Our aim is to tune the biaxial strain in the (0001) plane until the minimum direct gap of HfSnO4 (P-3m1) equals 2.63 eV within 0.04 eV, with every step computed using PBE+D3(BJ) in VASP. For this question we are restricted to runs at -2, -1, 0, +1 and +2 %.

At −1 %, the initial run gives a value of 2.55 eV. The result is too low, but a single run leaves the direction open. A second calculation at +1 % gives 2.18 eV. Turning back to the other side follows from the last step having gone the wrong way. At −2 % the result is 2.73 eV. In the end, no setting qualifies. The target of 2.63 eV falls between the results for the adjacent settings −2 % and −1 %, and both lie outside the tolerance. The closest result belongs to −1 %, namely 2.55 eV, and linear interpolation between the two indicates that the target would be met at about −1.4 %.